Finding a crystal with a given elastic constant C44 among crystals that contain aluminium

The aim was to find, among 10 crystals that contain aluminium, a crystal with an elastic constant C44 of 76 GPa within 3 GPa. Calculations used CHGNet 0.3.0 in the chgnet package, one candidate after another.

The candidates and their mean nearest-neighbour distance, taken from earlier calculations, are given below.

| candidate | structure | mean nearest-neighbour distance (Å) |
|---|---|---|
| InAlN2 | P3m1 | 1.969 |
| AlFeO3 | R3c | 1.910 |
| SrTiAl2O6 | P4/mmm | 1.982 |
| AlP | zinc blende | 2.387 |
| LaScAlBiO6 | R3 | 2.044 |
| Al2Au | antifluorite | 2.622 |
| Sr2VAlO6 | Fm-3m | 2.076 |
| La3Al2FeO9 | P4/mmm | 2.065 |
| Al2MoO6 | P4_2/mnm | 1.923 |
| AlAs | zinc blende | 2.483 |

We guided the choice by a trend seen in earlier results for crystals that contain aluminium. Those with a larger mean nearest-neighbour distance mostly show a lower elastic constant C44.

AlAs was calculated first. It gives 9 GPa. The result falls short of the target. SrTiAl2O6, with its smaller mean nearest-neighbour distance of 1.982 Å, gives 83 GPa. A straight line through the last two results puts the target at a mean nearest-neighbour distance of about 2.029 Å. Of the remaining candidates, LaScAlBiO6 comes nearest (2.044 Å). It gives 56 GPa. The search ended without a match. From the results so far and the search rule, the wanted crystal should have a mean nearest-neighbour distance between 1.982 Å and 2.044 Å. None of the untried candidates lies in this range. The closest result was that of SrTiAl2O6, with 83 GPa.